Screening crystals that contain zinc for a specified effective electron mass

Among 8 crystals that contain zinc, an effective electron mass of 0.17 mₑ, within 0.01 mₑ, is sought. Each candidate is calculated in turn with PBEsol+D3(BJ) in SIESTA. Structures were relaxed beforehand with PBEsol.

Earlier calculations give the minimum direct gap for each candidate, as follows.

| candidate | minimum direct gap (eV) |
|---|---|
| Zn4HgS5 (R3m) | 1.050 |
| Mg4ZnSnO6 (P2/m) | 1.415 |
| Cs6ZnSnS6 (Cm) | 1.977 |
| ZnSiCS (R3m) | 1.962 |
| ZnCd3Se4 (Cm) | 0.770 |
| Mg2Zn3O5 (Cm) | 1.629 |
| MgZnCd3Te5 (R3m) | 0.995 |
| ZnSiN2 (R-3m) | 3.014 |

Within crystals that contain zinc, earlier results show minimum direct gap and effective electron mass mostly rising together, a larger minimum direct gap with a larger effective electron mass. This guides the search.

1. The search starts with MgZnCd3Te5, which gives 0.09 mₑ.
2. The value falls short of the target, so the next candidate has a larger minimum direct gap. Mg4ZnSnO6, at 1.415 eV, gives 0.55 mₑ.
3. Drawing a straight line through the two most recent results points to a minimum direct gap of roughly 1.068 eV. Among the candidates left, Zn4HgS5 lies closest, at 1.050 eV, and its calculation returned 0.14 mₑ.

The search found no match. By the results and the search rule, the wanted crystal should have a minimum direct gap from 1.050 eV to 1.415 eV, and no untried candidate lies in that range. The closest result was 0.14 mₑ, for Zn4HgS5.